This section describes a search: at which pressure does the minimum direct gap of MoH3F3 (R3m) come to 3.529 eV, within 0.006 eV? The calculations were done with r2SCAN+D3(BJ), using VASP. Only the settings 0, 4, 8 and 12 GPa can be computed, and the search is restricted to these values.

A first run at 0 GPa yields 3.470 eV. Since the first run, at the very edge of the range, fell short of the target, the search could only move one way. The run at 8 GPa followed and returned 3.563 eV. Drawing a straight line through the last two results, we expect the target at about 5.1 GPa. The nearest setting we can use is 4 GPa, and it gives 3.525 eV. That is close enough to the target of 3.529 eV, and the search stops after three runs.